Using thickness of a film with (10-10) faces to adjust the band gap of ZnTe (wurtzite)

The question is this. At which thickness of a film with (10-10) faces does the band gap of ZnTe (wurtzite) reach 1.56 eV, within 0.03 eV? We answer it with calculations using PW91 in GPAW 26.7.0. These results rest on structures relaxed with PBE, which is another method than the one used here. The choice is restricted. Runs are possible at 3.8, 7.5, 11.3 and 15.1 Å, and not at values in between.

A first calculation at 3.8 Å gives 2.08 eV. The first setting tried was the outermost one available. The value it produced was too high. Only one direction is left open. The next run uses 7.5 Å and returns 1.71 eV. Still short of the target, we push on in the same direction. At 11.3 Å the value is 1.55 eV. We are now within the tolerance, and the search is complete.